Runs with LDA in VASP 6.6.1 are to find the biaxial strain in the (110) plane at which the mean nearest-neighbour distance of MoB (I4_1/amd) is 2.017 Å, within 0.003 Å. Only -3.6, -2.4, -1.2 and 0 % are available as settings.

Start at 0 %, giving 2.072 Å. Stretching a crystal usually moves its atoms apart. With the value too high, this points to -2.4 %, which gives 2.037 Å. The last two points, joined by a straight line, give about -3.8 %. Closest available is -3.6 %, giving 2.018 Å. That meets the target of 2.017 Å within tolerance after three runs. Search complete.